W5Ge3 (P6_3/mcm): adjusting biaxial strain in the (10-10) plane to obtain a required in-plane stress

The in-plane stress of W5Ge3 (P6_3/mcm) is to be brought to -4.14 GPa, within 0.40 GPa, by adjusting the biaxial strain in the (10-10) plane. All runs use PBEsol in the unnamed code. Calculations are available only at the following settings: -1, -0.5, +0.5 and +1 %.

The first run, at -0.5 %, gives -1.96 GPa. At this stage the result is too high. It is known that more stretching needs more tensile stress. The search therefore moves to -1 %, where the value is -4.02 GPa. The value is sufficiently close to the target of -4.14 GPa, and the search is complete after two runs.